Crystals that contain aluminium: crystal with a given band gap

Of 10 crystals that contain aluminium, one with a band gap of 1.345 eV, within 0.070 eV, is sought. Each candidate is calculated in turn with PBE0 in PySCF 2.15.1. The geometries used here come from a relaxation with r2SCAN. Already available for all candidates is the mean atomic mass:

```
candidate        structure  mean atomic mass (u)
AlInP2              Pmn2_1                  50.9
Al2SbAs                R3m                  62.7
AlAs           zinc blende                  51.0
GaAl3As4             P-43m                  56.3
AlGaInAs3             P3m1                  72.7
AlP            zinc blende                  29.0
Al2GaInSbAsP2           Cm                  62.1
ScAl2InN4             P2/m                  33.7
AlGaIn2Sb4           P-4m2                 101.7
Al2BSb3              I-4m2                  71.7
```

In earlier results for crystals that contain aluminium, the band gap is mostly smaller where the mean atomic mass is higher. This is used to select among the candidates. Starting with AlP, the band gap comes out as 3.044 eV. Too high. Next candidate, higher in mean atomic mass: Al2BSb3 (71.7 u), with 1.489 eV. The linear estimate for the mean atomic mass is about 75.7 u, and of the remaining candidates AlGaInAs3 comes nearest, with 72.7 u. It gives 1.471 eV. Too high, so a crystal with a higher mean atomic mass is next: AlGaIn2Sb4, with mean atomic mass 101.7 u. It gives 1.349 eV. This crystal is the one sought, and the search ends.